### Biaxial strain in the (001) plane as a control on the density of TiPtSi (Pnma)

This search looks for the biaxial strain in the (001) plane that brings the density of TiPtSi (Pnma) to 10.064 g/cm³ within 0.020 g/cm³. All runs use PBE in the unnamed code. The available settings were limited to -0.8, 0, +0.8 and +1.6 %.

A first run is made at +0.8 % and gives 9.903 g/cm³.

It is known that stretching a crystal usually lowers its density. With the current value too low, this points to 0 %, and the result there is 10.006 g/cm³.

The last two runs, joined by a straight line, point to about -0.45 %. The run is made at -0.8 %, the nearest available setting, with a result of 10.107 g/cm³.

The search ends without a match. Settings -0.8 % and 0 % are neighbours and their results bracket 10.064 g/cm³, yet both fall outside the tolerance. Of the two, -0.8 % comes closest at 10.107 g/cm³. Linear interpolation puts the target at about -0.46 %.